Calculations with PBE in the unnamed plane-wave code are used to find the share of O replaced by S at which the formation energy of ZnPt3O6 (Cmmm) comes to -0.3436 eV/atom, allowing a deviation of 0.0080 eV/atom. Calculations can be performed only at the following settings: 0, 16.7, 66.7, 83.3 and 100 %.

The first run, at 66.7 %, gives -0.3888 eV/atom.

Being too low, this value calls for a second run, since the direction of change cannot be inferred from one result. At 0 % the value is -0.6959 eV/atom.

A straight line through the last two runs reaches the target at about 77 %. The nearest available setting is 83.3 %, which gives -0.3670 eV/atom.

Since the last result approached the target without reaching it, the setting is moved further on, to 100 %, yielding -0.3275 eV/atom.

For the neighbouring settings 83.3 % and 100 %, the results lie on either side of the target of -0.3436 eV/atom. Neither is close enough to it. A linear estimate puts the target at about 93 %, and the closest of the available settings is 100 %, which gives -0.3275 eV/atom.